**Finding a crystal with a target effective hole mass among crystals that contain phosphorus**

Here the search is over 9 crystals that contain phosphorus for an effective hole mass of 0.306 mₑ, allowing 0.006 mₑ. The calculations are done one at a time with LDA in GPAW. Before these calculations, the structures had been relaxed with a different method, r2SCAN.

Earlier calculations give the band gap for every candidate, listed below.

| candidate | structure | band gap (eV) |
|---|---|---|
| Al2Ga2SbAs2P | Aem2 | 0.598 |
| Al2Ga2SbAs2P | Ama2 | 0.622 |
| Al6SbAs3P2 | Cm | 1.034 |
| AlGa2InP4 | Amm2 | 1.187 |
| GaIn3P4 | Amm2 | 0.384 |
| AlGaInBP4 | Pm | 0.598 |
| AlGeP | P3m1 | 0.716 |
| Al4As3P | Cm | 1.581 |
| Al5InP6 | Cm | 1.349 |

In crystals that contain phosphorus, the band gap and effective hole mass have tended to move together in earlier results: a larger band gap mostly means a larger effective hole mass. That guides the search.

1. For the first calculation I took AlGeP. The result is 0.155 mₑ.
2. That is too low, so the next candidate should have a larger band gap: Al4As3P, with 1.581 eV. It gives 0.310 mₑ.

That is within tolerance, so this crystal is the answer to the search.